For Mg3GeO4 (Cm), I look for the pressure that brings the lattice parameter a to 4.218 Å, with a tolerance of 0.004 Å. Each run is a rev-vdW-DF2 calculation in VASP. The settings at which I am able to carry out runs are 0, 3, 6 and 9 GPa.

My first run is at 0 GPa. The result is 4.284 Å.

My result is too high at this point. Since pressure usually shortens the lattice parameters, the next setting should be 6 GPa. It gives 4.221 Å. This is within the tolerance, so the search ends here.